## Density of Zr4TaNbMo2N8 (Fmm2) as a function of biaxial strain in the (001) plane

At which biaxial strain in the (001) plane does the density of Zr4TaNbMo2N8 (Fmm2) equal 8.89 g/cm³, within 0.02 g/cm³? PBEsol calculations in VASP 6.6.1 are used to answer this. Runs are available at 0, +1, +2 and +3 % and at no intermediate or further settings.

The first calculation is done at 0 % and gives 9.00 g/cm³.

It is known that stretching a crystal usually lowers its density. With the current value too high, this points to +2 % as the next setting. The run gave 8.77 g/cm³.

A linear estimate from the last two results gives about +1.0 %. The closest setting that can be used is +1 %, and it gives 8.89 g/cm³.

Since this is close enough to 8.89 g/cm³, the search is complete.

The table below lists all runs described above in the order in which they were carried out.

```
strain (%),density (g/cm³)
0,9.00
2,8.77
1,8.89
```